Finding the biaxial strain in the (0001) plane that gives NaRhO2 (R-3m) a chosen elastic constant C12

This search looks for the biaxial strain in the (0001) plane at which the elastic constant C12 of NaRhO2 (R-3m) equals 83.06 GPa, to within 1.00 GPa. All runs are done with PBEsol in Quantum ESPRESSO. The search is limited to the settings 0, +1, +2 and +3 %, since runs are possible there and nowhere else.

A first run at 0 % gives 92.12 GPa. The result of the first run, taken at an end of the available settings, is too high. This leaves the settings on one side only. With +1 %, the calculation gives 82.90 GPa. This is within the tolerance. The search is complete. By interpolation, the setting for exactly 83.06 GPa is about +0.98 %.